Among 13 oxygen-doped crystals, a change in volume per atom of 0.535 % (tolerance 0.060 %) is sought. Each candidate is calculated in turn with PBE using the unnamed plane-wave code.

Previously calculated distance to the site's neighbours for each candidate:

| candidate | crystal structure | defect | mean distance to neighbours (Å) |
|---|---|---|---|
| Zr2Hf3N5 | R-3m | O-doped, cell of 30 atoms | 2.372 |
| Si3Ge3N8 | P-6 | O-doped, cell of 42 atoms | 1.900 |
| Sr6AlGaN6 | P-6 | O-doped, cell of 28 atoms | 1.960 |
| CrMo7N8 | Cm | O-doped, cell of 32 atoms | 2.273 |
| TaMoC2 | P-6m2 | O-doped, cell of 48 atoms | 2.265 |
| Zr4HfC2N3 | Cm | O-doped, cell of 30 atoms | 2.386 |
| HfWN2 | P-6m2 | O-doped, cell of 36 atoms | 2.283 |
| Al2PN | C222 | O-doped, +0.8% biaxial strain in the (110) plane, cell of 32 atoms | 2.065 |
| LaY4N5 | R-3m | O-doped, cell of 30 atoms | 2.513 |
| HfTa2C3 | Immm | O-doped, cell of 30 atoms | 2.363 |
| HfNb3C2N2 | P-6m2 | O-doped, cell of 32 atoms | 2.301 |
| AlGa4InN6 | Cm | O-doped, cell of 36 atoms | 2.056 |
| In2AsN | R3m | O-doped, −2% biaxial strain in the (0001) plane, cell of 28 atoms | 2.340 |

For oxygen-doped crystals, previous results link a larger distance to the site's neighbours to a smaller change in volume per atom in most cases, which informs the next choice.

Starting with O-doped HfWN2 gives a change in volume per atom of 0.170 %. Since the value is below the target, a candidate with a smaller distance to the site's neighbours follows: O-doped TaMoC2, at 2.265 Å. Result: -0.114 %. Contrary to the rule of thumb, O-doped TaMoC2 is further from the target than the previous candidate. The distance to the site's neighbours is not the only factor. To bring the value up, O-doped Al2PN is taken next, with a smaller distance to the site's neighbours of 2.065 Å. It gives -2.680 %. The result for O-doped Al2PN lies further from the target, although the distance to the site's neighbours suggested otherwise. The search continues with this in mind. To bring the value up, O-doped Si3Ge3N8 is taken next, with a smaller distance to the site's neighbours of 1.900 Å. It gives 1.395 %. Linear estimate: distance to the site's neighbours about 1.935 Å. Nearest remaining candidate: O-doped Sr6AlGaN6, at 1.960 Å. Result: 0.485 %. This is the crystal that was looked for, after five runs.